Goal: a mean nearest-neighbour distance of 2.006 Å for LaAlO3 (R-3c), within 0.002 Å, set by biaxial strain in the (0001) plane. All runs are PBEsol calculations in VASP. Permitted settings for the runs are -2, -1, 0, +1 and +2 %. Intermediate values are not available.

A first calculation at +1 % yields 2.026 Å. The current value is too high, and stretching a crystal usually moves its atoms apart. The search therefore moves to 0 %. The result there is 2.016 Å. A linear estimate from the last two runs puts the target at about -1.0 %. The run at -1 %, the closest setting, gives 2.006 Å. At -1 %, with 2.006 Å, the target of 2.006 Å is met. The search took three runs.